To find which of 9 crystals of space group P4/mmm that contain rhodium reaches a heat capacity at 300 K of 24.28 J/(K·mol of atoms) (within 0.05 J/(K·mol of atoms)), I ran PET-OMAD-S in UPET on one candidate after another.

From earlier calculations I already had the mean nearest-neighbour distance of each candidate:

| candidate | mean nearest-neighbour distance (Å) |
|---|---|
| Al2NiRh | 2.5352 |
| RhIr | 2.6890 |
| ZnAlRh2 | 2.5708 |
| NbCo2Rh | 2.5984 |
| NbRh | 2.7696 |
| Sc2AgRh | 2.8355 |
| TaCo2Rh | 2.5972 |
| PtRh | 2.7168 |
| TaRh | 2.7659 |

Earlier results for crystals of space group P4/mmm that contain rhodium suggest that the heat capacity at 300 K is mostly higher when the mean nearest-neighbour distance is larger. That guided my choice.

1. The first candidate is NbCo2Rh, and its heat capacity at 300 K comes out as 23.28 J/(K·mol of atoms).
2. The value is too low, so TaRh is tried next for its larger mean nearest-neighbour distance of 2.7659 Å. It gives 24.47 J/(K·mol of atoms).
3. Linearly, the last two results point to a mean nearest-neighbour distance of about 2.7392 Å. The nearest remaining crystal is PtRh with 2.7168 Å. It comes out at 24.29 J/(K·mol of atoms).

So this is the crystal I was looking for.